Finding the strain along [100] under uniaxial stress at which SrTiO3 (Amm2) reaches a target electronic permittivity

The task is to find the strain along [100] under uniaxial stress at which SrTiO3 (Amm2) has an electronic permittivity of 6.261, to within 0.008. Calculations with PBEsol, performed in the unnamed plane-wave code, provide the answer. Calculations can be carried out only at the following settings: -0.8, 0, +0.8 and +1.6 %.

The first run, at −0.8 %, gives 6.100. An extreme setting was tried first. Its result falls short of the target, which leaves settings on one side only. Next: 0 %, with 6.162.

The last two runs suggest, by a linear estimate, a setting of about +1.28 %. The closest one available is +1.6 %, and it yields 6.261. Since this is within the tolerance, the search is complete.